Locating a target transverse strain for PbTe (NiAs type) by scanning the strain along [0001] under uniaxial stress

For PbTe (NiAs type), the strain along [0001] under uniaxial stress giving a transverse strain of 0.529 % within 0.070 % is sought through MACE-MPA-0 calculations in MACE 0.3.16. Runs are available at -2, -1, +1 and +2 % and at no intermediate values.

A first calculation at -1 % returns 0.320 %. The value so far is too low. Since a crystal that is stretched in one direction usually shrinks across it, the next run uses -2 % and gives 0.654 %. Although the target of 0.529 % falls between the results for -2 % and -1 %, neither neighbouring setting is within the tolerance. The nearest result, 0.654 %, comes from -2 %. Interpolating linearly gives an estimate of about -1.6 %.